This section seeks the pressure for which Ti6GaPb (P-6m2) attains a density of 7.11 g/cm³, allowing a deviation of 0.02 g/cm³. The density is calculated with PBE using VASP. Runs were possible at 0, 2, 4 and 8 GPa only, and the discussion below is confined to these settings.

As a starting point, the calculation at 4 GPa gives 6.90 g/cm³. At 8 GPa, the calculation gives 7.10 g/cm³. This setting was selected because the preceding value was too low and because pressure raises the density. This lies within the tolerance, and the search therefore ends after two runs.